Problem: determine the biaxial strain in the (111) plane that gives BaZrO3 (cubic perovskite) a volume per atom of 15.51 Å³ ± 0.04 Å³. Method: PBE, as run in VASP 6.6.1. The admissible settings are -2, -1, 0, +1 and +2 %, and no values between them are computed.

The search starts at 0 %. The result there is 15.12 Å³. So far the value is too low. It is known that stretching a crystal usually gives it more volume. The search therefore moves to +1 %, with the result 15.31 Å³.

A linear estimate gives about +2.1 %. The next run uses the nearest available setting, +2 %, and yields 15.51 Å³. This meets the target of 15.51 Å³ within the tolerance. The search is complete.